Ga4SnSe7 (Pc): dependence of the volume per atom on strain along [001] under uniaxial stress

Target: a volume per atom of 26.31 Å³ (tolerance 0.01 Å³) for Ga4SnSe7 (Pc), adjusted through the strain along [001] under uniaxial stress. Method: PBEsol, VASP 6.6.1. Calculations are available only at -1, -0.5, 0, +0.5 and +1 %.

The initial calculation at 0 % yields 26.16 Å³. The result is too low. The side of the next step is fixed by the fact that stretching a crystal usually gives it more volume, and the run at +0.5 % gave 26.24 Å³. Drawing a straight line through the last two points places the target at about +0.94 %. The run at +1 %, the nearest available setting, gives 26.31 Å³. This is within the tolerance, and the search ends after three runs.